Selection of a crystal with a target Young's modulus from crystals of space group R3m that contain carbon

The target is a Young's modulus of 105.7 GPa, within 9.0 GPa, among 9 crystals of space group R3m that contain carbon. The Young's modulus is obtained for one candidate at a time from PET-OMAD-S calculations in UPET 0.3.1. The following table lists the volume per atom of the candidates, taken from earlier calculations.

```json
[
  {"candidate": "HfNbSiC", "volume per atom (Å³)": 14.516},
  {"candidate": "TiNbSiC", "volume per atom (Å³)": 13.273},
  {"candidate": "ZrNbSiC", "volume per atom (Å³)": 14.764},
  {"candidate": "Ge2Pb5C3", "volume per atom (Å³)": 22.775},
  {"candidate": "Si7SnC8", "volume per atom (Å³)": 11.000},
  {"candidate": "ZrSiC2", "volume per atom (Å³)": 13.217},
  {"candidate": "Si7PbC8", "volume per atom (Å³)": 11.202},
  {"candidate": "TiTaSiC", "volume per atom (Å³)": 13.208},
  {"candidate": "ZrHfC", "volume per atom (Å³)": 16.547}
]
```

For crystals of space group R3m that contain carbon, earlier results indicate that the Young's modulus is mostly lower where the volume per atom is larger. The choice of the next candidate follows this. The first crystal calculated is ZrNbSiC, with the result 155.1 GPa. With the value too high, ZrHfC is chosen next for its larger volume per atom of 16.547 Å³. Its result is 106.2 GPa. The search is complete, since this crystal meets the target, 105.7 GPa.